Search over the pressure for a target change in volume per atom of LaLuAl2O6 (P-3m1)

For LaLuAl2O6 (P-3m1), the pressure was varied to bring the change in volume per atom to -4.9 %, within 0.2 %. Each run was a PET-OMat-S+D3(BJ) calculation in UPET. We were able to run the calculations at 3, 6, 9 and 12 GPa and at no other settings.

A first run was made at 6 GPa. It gave -3.3 %. The value was above the target. Since one run could not show the direction, a second run was made at 3 GPa, which gave -1.7 %. From a straight line through the two most recent runs, the target lay at about 9.0 GPa. The next run was made at 9 GPa, the nearest available setting, and gave -4.8 %. As this was close enough to -4.9 %, the search was finished.